We are looking for a crystal among 9 palladium-doped crystals that contain nickel with a change in volume per atom of 1.791 %, give or take 0.030 %. Each candidate is calculated in turn with PBEsol in the unnamed plane-wave code.

Earlier calculations give the distance to the site's neighbours for each candidate:

<table>
<tr><th>candidate</th><th>crystal structure</th><th>defect</th><th>mean distance to neighbours (Å)</th></tr>
<tr><td>FeCo4Ni4</td><td>I4/mmm</td><td>Pd-doped, cell of 27 atoms</td><td>2.5089</td></tr>
<tr><td>Fe3Ni13</td><td>P-6m2</td><td>Pd-doped, cell of 48 atoms</td><td>2.5198</td></tr>
<tr><td>Al2Ni3</td><td>P4/mmm</td><td>Pd-doped, cell of 40 atoms</td><td>2.6508</td></tr>
<tr><td>InNi3</td><td>Cu3Au type</td><td>Pd-doped, cell of 32 atoms</td><td>2.6616</td></tr>
<tr><td>MnFeNi6</td><td>Fm-3m</td><td>Pd-doped, cell of 32 atoms</td><td>2.5323</td></tr>
<tr><td>Ti2NiPtSi2</td><td>Pmn2_1</td><td>Pd-doped, cell of 24 atoms</td><td>2.6900</td></tr>
<tr><td>MnNi3</td><td>Cu3Au type</td><td>Pd-doped, cell of 32 atoms</td><td>2.5353</td></tr>
<tr><td>Co5Ni4</td><td>I4/mmm</td><td>Pd-doped, cell of 27 atoms</td><td>2.5068</td></tr>
<tr><td>GeNi2O4</td><td>spinel</td><td>Pd-doped, cell of 28 atoms</td><td>2.1511</td></tr>
</table>

Earlier results for palladium-doped crystals that contain nickel show that those with a larger distance to the site's neighbours mostly have a smaller change in volume per atom. We use that to pick the next candidate.

The first candidate, Pd-doped MnFeNi6, gives 1.481 %. Since that falls short, we go for a smaller distance to the site's neighbours. Pd-doped Co5Ni4, with a distance to the site's neighbours of 2.5068 Å, gives 1.777 %. So this crystal matches within the tolerance, and the search stops here.